To find the biaxial strain in the (0001) plane at which Al2AsP (R3m) has an in-plane stress of 2.0 GPa (within 0.4 GPa), I ran PBEsol calculations in ABINIT. Runs are restricted to the following settings: -2.4, -1.2, +1.2 and +2.4 %.

I started at +2.4 %, which gives 3.8 GPa.
So far the value is too high. The next setting follows from the fact that more stretching needs more tensile stress, which points to -1.2 %. Its result is -2.1 GPa.
Drawing a straight line through the last two results gives roughly +1.3 %. The next run is at +1.2 %, the nearest available setting, and gives 2.0 GPa.
That is within the tolerance, so the search stops here.